# Finding a target electron affinity in sheets that contain tin

Among 14 sheets that contain tin, we look for an electron affinity of 6.489 eV within 0.090 eV. Candidates are run one after another, with rVV10 in the unnamed code. Earlier calculations give the band gap of each candidate. They are listed below.

| candidate | form | band gap (eV) |
|---|---|---|
| Sn3Se3S | single layer | 0.3 |
| SnO | 3 layers | 1.8 |
| GeSnBi4S8 | 2 layers | 0.6 |
| GeSnI2Br2 | single layer | 1.6 |
| PtSnSe4 | 2 layers | 0.7 |
| SnTe | single layer | 0.8 |
| GeSnBi4Te8 | 2 layers | 0.6 |
| ZrSnS4 | 2 layers | 0.2 |
| Pt2Sn3S10 | single layer | 1.5 |
| GeSnF4 | single layer | 3.9 |
| SnSb2Te4 | 2 layers | 0.4 |
| Sn2O3 | single layer | 1.8 |
| SnS | single layer | 1.5 |
| Sn3TeSe8 | single layer | 0.4 |

Among sheets that contain tin, band gap and electron affinity mostly move in opposite directions: a larger band gap tends to mean a smaller electron affinity. This guides our choice.

We start with PtSnSe4, which gives 4.916 eV. Since the result is too low, the next candidate has a smaller band gap: ZrSnS4, at 0.2 eV, giving 6.550 eV. This crystal is the one we were looking for.